# Tuning the maximum atomic spin moment of TaAl2Co (Fmmm) by varying the strain along [010] under uniaxial stress

Goal: the strain along [010] under uniaxial stress at which TaAl2Co (Fmmm) has a maximum atomic spin moment of 0.988 μB, within 0.005 μB. Calculations with PBEsol in GPAW. Only -1.6, -0.8, 0, +0.8 and +1.6 % are available as settings.

First run at 0 %: 1.019 μB.
The value is above target. One run does not show which way to go, so +0.8 % is tried next, giving 1.041 μB.
By a linear estimate the target lies at about -1.13 %. Next run at -0.8 %, the nearest setting: 0.990 μB.
The target of 0.988 μB is met within tolerance, so the search stops here.